## Solution: choosing among crystals that contain silicon by effective electron mass

The task is to find, among 10 crystals that contain silicon, a crystal whose effective electron mass is 0.21 mₑ to within 0.01 mₑ. The effective electron mass is computed with LDA in GPAW 26.7.0 with local orbitals, one crystal after another. Keep in mind that the geometries come from a PBEsol relaxation carried out beforehand.

The table below lists the band gap for each candidate, taken from earlier calculations.

<table>
<tr><th>candidate</th><th>band gap (eV)</th></tr>
<tr><td>MgAg2SiS4 (I-4)</td><td>1.581</td></tr>
<tr><td>SiGe2SnO8 (P-1)</td><td>1.523</td></tr>
<tr><td>MgAg2SiSe4 (I-4)</td><td>0.891</td></tr>
<tr><td>SiGeO4 (Cmmm)</td><td>2.791</td></tr>
<tr><td>Cd2SiGeO6 (R3)</td><td>1.912</td></tr>
<tr><td>Si3SnO8 (C2/m)</td><td>3.086</td></tr>
<tr><td>ZnCdSiGeO6 (R3)</td><td>2.347</td></tr>
<tr><td>Si2GeSnO8 (P-1)</td><td>2.219</td></tr>
<tr><td>Si2GeO6 (C2)</td><td>4.746</td></tr>
<tr><td>MgAg2SiTe4 (I-4)</td><td>0.692</td></tr>
</table>

Previous results for crystals that contain silicon indicate that the effective electron mass is mostly larger when the band gap is larger. That helps us choose among the candidates. The first candidate is Si3SnO8, and its effective electron mass comes out as 0.38 mₑ. The value exceeds the target, so ZnCdSiGeO6, with a smaller band gap of 2.347 eV, comes next and gives 0.25 mₑ. A straight line through the last two results puts the target at a band gap of about 2.120 eV. Of the crystals left, Si2GeSnO8 comes nearest (2.219 eV), and it gives 0.32 mₑ. For Si2GeSnO8 the rule of thumb fails, since its result lies further from the target. Other factors besides the band gap matter, and the search continues. Since the value is too high, the next choice is MgAg2SiS4, whose band gap is smaller at 1.581 eV. The result is 0.21 mₑ. So this is the crystal we were looking for.